We calculate the mean nearest-neighbour distance of 12 crystals of space group F-43m one by one with PET-OMat-S in UPET until one lands within 0.0200 Å of 2.2364 Å.

We have the mean atomic mass for all candidates in advance, as listed here.

```
candidate   mean atomic mass (u)
SrCaFePbO6                 48.67
CsRbPtCl6                  69.57
ScPd5                      96.18
GaFe2Co                    60.09
GaMo4Te8                  113.41
MnCoNiGe                   61.30
Mn4AlCuSe8                 67.29
BaSrZrNbO6                 50.51
SrZrPt4                   159.86
GaNiCuPd                   74.60
FeCoCuPb                   96.38
CoW2Si                    113.67
```

Within crystals of space group F-43m, a higher mean atomic mass mostly means a larger mean nearest-neighbour distance, as earlier results show. This trend steers the selection.

The first candidate is CoW2Si, with a mean nearest-neighbour distance of 2.6273 Å.

That is too high, so the next candidate has a lower mean atomic mass: BaSrZrNbO6, at 50.51 u. It gives 2.2391 Å.

The result lies within the tolerance, so this is the crystal we look for, found after two runs.